To find which of 16 aluminium-doped crystals reaches a maximum gap near the Fermi level of 4.9 eV within 0.1 eV, candidates are calculated in turn with r2SCAN in VASP.

For each candidate, the distance to the site's neighbours has been computed before. The following table lists these values.

| candidate | crystal structure | defect | mean distance to neighbours (Å) |
|---|---|---|---|
| TiSn3SeS7 | Cm | Al-doped, cell of 24 atoms | 2.44 |
| Li2GePbS4 | I-42m | Al-doped, cell of 32 atoms | 2.24 |
| CdZnS2 | P-4m2 | Al-doped, cell of 32 atoms | 2.29 |
| GeC | R3m | Al-doped, cell of 30 atoms | 2.00 |
| ZrPdSn | half-Heusler | Al-doped, cell of 24 atoms | 2.69 |
| Si3GeO8 | Cmmm | Al-doped, cell of 24 atoms | 1.86 |
| Pb5Se4S | R-3m | Al-doped, cell of 30 atoms | 2.66 |
| Zn4Si3GeN8 | P-4 | Al-doped, cell of 32 atoms | 1.92 |
| Si5Ge6Sn | Pm | Al-doped, cell of 24 atoms | 2.45 |
| Zn2CdSe3 | P3m1 | Al-doped, cell of 24 atoms | 2.46 |
| SiGe7 | R3m | Al-doped, cell of 32 atoms | 2.44 |
| MgSnAs2 | I-42d | Al-doped, cell of 32 atoms | 2.49 |
| TiSiC2 | P3m1 | Al-doped, cell of 48 atoms | 2.03 |
| Cd3HgSeS3 | R3m | Al-doped, cell of 32 atoms | 2.33 |
| SrZn2P2 | P-3m1 | Al-doped, cell of 30 atoms | 2.41 |
| CdP2 | Pna2_1 | Al-doped, cell of 24 atoms | 2.42 |

Among aluminium-doped crystals, a larger distance to the site's neighbours has mostly gone together with a smaller maximum gap near the Fermi level in earlier results, and the search uses this as a guide.

For Al-doped CdZnS2, the first candidate, the result is 2.0 eV. The value is below the target. The next candidate therefore has a smaller distance to the site's neighbours: Al-doped Si3GeO8, at 1.86 Å, gives 4.9 eV. The result falls within the tolerance, so this crystal is the one sought, found after two runs.